Question: which of the 15 crystals that contain tantalum has a density of 6.7 g/cm³, within 0.3 g/cm³? The density is calculated with SevenNet-l3i5 in SevenNet 0.13.0, one candidate at a time. The mean atomic mass of each candidate is already known:

| candidate | structure | mean atomic mass (u) |
|---|---|---|
| TiTa | Cmmm | 114 |
| KLiTa2O6 | R32 | 50 |
| ZrTaW2Si4 | Pm | 94 |
| TaV3B4 | Pm | 47 |
| TaNbV2O10 | P4 | 38 |
| Ta2Co | I4/mcm | 140 |
| Na2TaZnO4 | P-6m2 | 45 |
| LaTaGe2O6 | P4/mmm | 56 |
| Ba2TaAlO6 | Fm-3m | 58 |
| TaAlWMo | F-43m | 122 |
| Ta2Cl | C2/m | 132 |
| ZrTa | Cmmm | 136 |
| K3Ta2NbB2O12 | Amm2 | 39 |
| Ta2As3 | C2/m | 117 |
| CaTaNb2O6 | Amm2 | 50 |

In earlier results for crystals that contain tantalum, the density is mostly higher where the mean atomic mass is higher. This is used to select among the candidates.

First, ZrTaW2Si4. Result: 10.2 g/cm³. Above the target, so the choice moves to a lower mean atomic mass. CaTaNb2O6 (50 u) gives 6.5 g/cm³. This meets the target of 6.7 g/cm³, so the search ends with this crystal.